At what pressure does the density of TaVN2 (P-6m2) come to 11.422 g/cm³ within 0.020 g/cm³? I determined this with r2SCAN calculations in GPAW. The available runs cover 0, 3, 6 and 12 GPa and nothing in between.

Starting at 6 GPa, I obtain 11.239 g/cm³.

With the value too low, I used what is known from physics: pressure raises the density. That pointed me to 12 GPa, and the run gave 11.420 g/cm³.

That is close enough, so no further runs were needed.